Which of 11 crystals that contain nitrogen has a formation energy of -0.334 eV/atom, within 0.060 eV/atom? We calculate the formation energy with PBE in the unnamed code, one candidate at a time.

For each candidate, the volume per atom is available from earlier calculations:

\begin{tabular}{lr}
\hline
candidate & volume per atom (Å³) \\
\hline
Sc3GaB2N6 (Cm) & 10.815 \\
ZrV2N3 (I4/mmm) & 10.135 \\
In2CN (P4/mmm) & 13.548 \\
Ta6CN2 (P312) & 13.592 \\
YSc4InN6 (C2) & 12.301 \\
HfN (NiAs type) & 11.782 \\
Al2BN3 (Cm) & 8.991 \\
Al2GaN3 (Cm) & 11.012 \\
AlGaAsN (P222\_1) & 16.550 \\
In2PN (R3m) & 21.001 \\
Y3GaN4 (R-3m) & 13.486 \\
\hline
\end{tabular}

The choice is guided by earlier results for crystals that contain nitrogen, in which a larger volume per atom mostly goes with a higher formation energy.

YSc4InN6 is the first candidate. Its result is -1.449 eV/atom. Because the last result is too low, the next choice is In2PN, a crystal with a larger volume per atom (21.001 Å³). It gives 0.114 eV/atom. This is too high, so we move to a crystal with a smaller volume per atom: AlGaAsN, with 16.550 Å³. It gives -0.320 eV/atom. This crystal therefore meets the target of -0.334 eV/atom, and the search is complete.